Here is a search problem. For Zr2Ni (I4/mcm), at which pressure does the volume per atom come to 16.9 Å³ within 0.1 Å³? The runs use PET-OMAD-S in UPET. For this exercise, a calculation can be done at 0, 2, 4 and 6 GPa, but not in between or beyond these values.

The first run, at 0 GPa, gives 17.7 Å³. So far the result is too high. Here it helps that pressure lowers the volume per atom. Following that, we move to 4 GPa, which gives 17.1 Å³. A straight line through the last two runs reaches the target at about 5.3 GPa. The nearest available setting is 6 GPa, and it gives 16.8 Å³. This is within the tolerance, so the search ends here.